We want to know at which biaxial strain in the (001) plane the strain normal to the plane of Cu3Ag (Cu3Au type) reaches -1.278 %, within 0.300 %. We answer this with r2SCAN calculations in VASP. Runs are available at -2, -1, +1 and +2 % and at no other settings.

We begin at -2 % and obtain 2.619 %. The value obtained so far is too high. Since a crystal that is stretched in a plane usually gets thinner across it, the next run uses -1 %, which gives 1.248 %. A straight line through the last two runs reaches the target at about +0.8 %. The nearest available setting is +1 %, which gives -1.438 %. This is within the tolerance, so the search is complete.